The task: find, among 16 crystals of space group R3m that contain selenium, a crystal whose band gap equals 0.59 eV to within 0.04 eV. SCAN calculations in VASP 6.6.1 handle one candidate at a time. A relaxation with PBE provides the crystal structures used here.

We start from the known mean atomic mass of all candidates:

```
candidate  mean atomic mass (u)
CrAgSeS                    67.7
CoAuSe2                   103.5
SrEuTeSe                  111.5
ZnHgTeSe                  118.1
LiAlSe2                    48.0
Ge4Te3Se                   94.0
MnCdSe2                    81.3
CuBiSe2                   107.6
FeAgSeO                    64.7
TaAu3Se3S                 130.1
CdHgTeSe                  129.9
RbK3Te4Se                  88.0
Ge4TeSe3                   81.9
GeSe                       75.8
AlMo4Se8                   80.2
NbAu3Se3S                 119.1
```

We let earlier results guide the choice: for crystals of space group R3m that contain selenium, the band gap is mostly smaller where the mean atomic mass is higher.

A first calculation for Ge4Te3Se yields 0.38 eV. That is too low, so we take a crystal with a lower mean atomic mass: MnCdSe2, with 81.3 u. It gives 0.61 eV. With this the target 0.59 eV is reached, and this crystal is our answer. The search uses two runs.